Target defect formation energy in nitrogen interstitials

Goal: find one of 15 nitrogen interstitials with a defect formation energy of 2.77 eV, within 0.20 eV. Candidates are calculated one by one with LDA in VASP 6.6.1.

Earlier calculations give the maximum shift of a host atom of every candidate. The values are listed below.

```json
[
  {"candidate": "Al", "crystal structure": "fcc", "defect": "N interstitial, cell of 28 atoms", "max. shift of a host atom (Å)": 0.12},
  {"candidate": "Si3Ge3N8", "crystal structure": "P-6", "defect": "N interstitial, cell of 29 atoms", "max. shift of a host atom (Å)": 0.46},
  {"candidate": "SiGeN2O", "crystal structure": "Cc", "defect": "N interstitial, cell of 31 atoms", "max. shift of a host atom (Å)": 1.45},
  {"candidate": "LaSe", "crystal structure": "rock salt", "defect": "N interstitial, cell of 33 atoms", "max. shift of a host atom (Å)": 0.34},
  {"candidate": "ScN", "crystal structure": "rock salt", "defect": "N interstitial, cell of 33 atoms", "max. shift of a host atom (Å)": 0.59},
  {"candidate": "YPt2", "crystal structure": "cubic Laves", "defect": "N interstitial, cell of 25 atoms", "max. shift of a host atom (Å)": 0.42},
  {"candidate": "WMo3N4", "crystal structure": "P-6m2", "defect": "N interstitial, cell of 33 atoms", "max. shift of a host atom (Å)": 0.49},
  {"candidate": "TiTaAl6", "crystal structure": "Cmmm", "defect": "N interstitial, cell of 33 atoms", "max. shift of a host atom (Å)": 0.10},
  {"candidate": "ScBe5", "crystal structure": "P6/mmm", "defect": "N interstitial, cell of 37 atoms", "max. shift of a host atom (Å)": 0.19},
  {"candidate": "Ta2NbAl9", "crystal structure": "C2/m", "defect": "N interstitial, cell of 37 atoms", "max. shift of a host atom (Å)": 0.13},
  {"candidate": "TaNb3N4", "crystal structure": "Pmm2", "defect": "N interstitial, cell of 33 atoms", "max. shift of a host atom (Å)": 0.68},
  {"candidate": "TaNbC2", "crystal structure": "P4/mmm", "defect": "N interstitial, cell of 33 atoms", "max. shift of a host atom (Å)": 0.22},
  {"candidate": "Mg2SiSnN4", "crystal structure": "I-4", "defect": "N interstitial, cell of 33 atoms", "max. shift of a host atom (Å)": 0.79},
  {"candidate": "Zr2Zn", "crystal structure": "I4/mmm", "defect": "N interstitial, cell of 28 atoms", "max. shift of a host atom (Å)": 0.11},
  {"candidate": "LiMg2Ga", "crystal structure": "Heusler", "defect": "N interstitial, cell of 33 atoms", "max. shift of a host atom (Å)": 0.34}
]
```

The search relies on a rule for nitrogen interstitials. From earlier results, those with a larger maximum shift of a host atom mostly show a higher defect formation energy. The search begins with the N interstitial in TiTaAl6, which gives −0.67 eV. Too low. We pick a candidate with a larger maximum shift of a host atom, the N interstitial in ScN (0.59 Å). The result is 3.60 eV. Linear estimate: a maximum shift of a host atom of about 0.49 Å. Nearest remaining candidate: the N interstitial in WMo3N4 (0.49 Å). Result: 2.67 eV. This is the one that was looked for. The search stops after three runs.